We wanted to find the strain along [100] under uniaxial stress at which Mg2SiGeN4 (Pc) had a volume per atom of 11.44 Å³, give or take 0.01 Å³. For that we ran PBEsol in VASP 6.6.1. Only the settings 0, +1.2, +2.4 and +3.6 % are admissible for the calculations.

We opened with a run at 0 %. It returned 11.20 Å³. At this point the value was too low. We knew that stretching a crystal usually gives it more volume, so we moved to +2.4 %, which gave 11.36 Å³. The linear estimate from the last two runs put the target at about +3.6 %, so we went to +3.6 %, the nearest available setting. That gave 11.44 Å³. So we had hit the target within the tolerance and stopped.